At what share of Hg replaced by Zn does the density of Mg2Hg2Te3Se (Pmm2) come to 5.32 g/cm³, within 0.06 g/cm³? Calculations with PBE in VASP 6.6.1 answer this. The available settings are limited to 0, 25, 50, 75 and 100 %.

Our first try is at 0 %, which gives 5.60 g/cm³. The value from the first run, made at one end of the range of settings, is too high. The remaining candidates all lie on one side of it. Taking 50 % next, we get 5.06 g/cm³.

A linear estimate from the last two runs points to about 26 %. The nearest setting we can use is 25 %, and it gives 5.34 g/cm³. The result falls within the tolerance, so the search is finished after three runs.

The table below lists all the runs described above, in the order in which they were made.

```
share replaced (%)  density (g/cm³)
0                              5.60
50                             5.06
25                             5.34
```